At which biaxial strain in the (010) plane does the band gap of Li2CdSnS4 (Pmn2_1) come to 1.985 eV, within 0.010 eV? PBEsol calculations in GPAW were used to find out. The crystal structures had been relaxed with r2SCAN beforehand. Only the settings -1.5, 0, +1.5 and +3 % were available for runs.

A first calculation at +1.5 % returned 1.843 eV. This was too low. With only one run, the direction was not yet known, so a second run was made at -1.5 %. It gave 1.979 eV. The tolerance was met, and the search ended here.